This entry documents a search among 13 crystals that contain scandium for an effective electron mass of 0.37 mₑ (tolerance 0.07 mₑ), evaluating candidates individually with RPBE in SIESTA. The geometries used here were obtained from an earlier relaxation with PBE.

For reference, the minimum direct gaps of the candidates, taken from earlier calculations, are as follows.

```
candidate    structure  minimum direct gap (eV)
YSc4Al2InN8         Cm                      2.5
La2ScAlO6       P4/mmm                      3.0
ScNbGe2O6         Amm2                      2.9
ScNbSi2O8        I-4m2                      3.0
ScInO3            C2/m                      2.9
ScInCdO4           R3m                      1.4
LaScO3          P2_1/m                      4.3
ScIn3O6             R3                      2.2
ScPb2BiO6         Imm2                      1.4
LaYSc2O6        P4/mmm                      2.6
ScGaO3            C2/m                      3.4
La2ScTaO7         Cmmm                      2.8
Sc2TiSiO7           Cm                      4.1
```

In earlier results for crystals that contain scandium, the effective electron mass was mostly larger when the minimum direct gap was larger. This tendency is used to select among the candidates.

1. The first candidate is ScGaO3, with an effective electron mass of 0.46 mₑ.
2. The value is above the target. Next comes a crystal with a smaller minimum direct gap: La2ScAlO6, at 3.0 eV. Its result is 0.69 mₑ.
3. La2ScAlO6 moved the result away from the target, showing that the minimum direct gap is not all that matters. To bring the result down, a crystal with a smaller minimum direct gap is chosen, namely LaYSc2O6 at 2.6 eV, and it yields 0.66 mₑ.
4. As the result exceeds the target, the next candidate should have a smaller minimum direct gap. ScIn3O6, with 2.2 eV, yields 0.27 mₑ.
5. On a straight line through the last two points, the target corresponds to a minimum direct gap of approximately 2.3 eV. The nearest remaining crystal, YSc4Al2InN8 (2.5 eV), gives 0.37 mₑ.

This crystal is the one that was sought, and the search ends here.